To find the strain along [110] under uniaxial stress at which SiC (zinc blende) has an isotopically pure lattice thermal conductivity at 300 K of 536.2 W/(m K) (within 2.0 W/(m K)), I ran a series of PBEsol calculations with VASP. The calculations can only be done at 0, +0.8, +1.6 and +2.4 %, not at values in between.

Starting at 0 %, the calculation yields 542.4 W/(m K).

The first run used the setting at the very end of the range, and its result was too high, so the search continued with the settings on the only side left, beginning with +1.6 %. It gave 515.8 W/(m K).

With the target bracketed by 0 % and +1.6 %, a run at +0.8 % between them comes out at 536.4 W/(m K).

That falls within the tolerance, so no further runs are needed.

Interpolated from the runs, exactly 536.2 W/(m K) corresponds to around +0.808 %.